We want to find the biaxial strain in the (001) plane at which InSb (rock salt) has a Fermi velocity of 9.78 ×10⁵ m/s, within 0.01 ×10⁵ m/s. To find it, we use calculations with r2SCAN, carried out in GPAW. Calculations are available only at the following settings: 0, +0.5, +1 and +1.5 %.

The first run, at 0 %, gives 9.93 ×10⁵ m/s.

Since the first run already sat at one end of the range of settings and its value was too high, the remaining candidates all lie on one side of it. Of these, +0.5 % comes next, and it gives 9.86 ×10⁵ m/s.

From a straight line through the two most recent results, the target lies at about +1.07 %. So the next run is at +1 %, the nearest available setting. It gives 9.78 ×10⁵ m/s.

The result lies within the tolerance, so no further runs are needed.